## Minimum direct gap of Sb2SeS2 (single layer) as a function of biaxial strain in its plane

The target is a minimum direct gap of 1.24 eV ± 0.01 eV for Sb2SeS2 (single layer). The required biaxial strain in its plane is found from r2SCAN runs in VASP. Calculations are available only at -1.5, 0, +1.5 and +3 %.

Starting at 0 % gives 1.42 eV.

A second point is needed, as the value is too high and its trend unknown. At +3 %, it is 1.24 eV. This meets the target of 1.24 eV within tolerance, ending the search after two runs.